For CsNbWO6 (Imma), we look for the biaxial strain in the (100) plane at which the density comes to 5.682 g/cm³ within 0.020 g/cm³. All runs use PBE and are done in the unnamed plane-wave code. Runs can be done at 0, +1.5, +3 and +4.5 %, but not at any setting in between or beyond.

The first run, at 0 %, gives 5.821 g/cm³. Physics helps here: stretching a crystal usually lowers its density. As the current value is too high, we move to +1.5 %. The result is 5.686 g/cm³. This result is close enough, so no further runs are needed.